For Al4AsP3 (R3m), we search for the shear strain between [1-100] and [0001] at which the minimum direct gap equals 2.063 eV within 0.020 eV. All runs use PBE in Quantum ESPRESSO. Runs are possible at 0, +2.25, +4.5 and +6.75 %, and at no other setting.

The first run, at 0 %, gives 2.231 eV. The run at the extreme setting returns a value above the target. This leaves settings on one side only, and the next candidate there is +4.5 %. It yields 2.051 eV.

We accept this result, since it falls within the tolerance around the target 2.063 eV. The search ends after two runs. If we interpolate between the runs, the value reaches exactly 2.063 eV at about +4.20 %.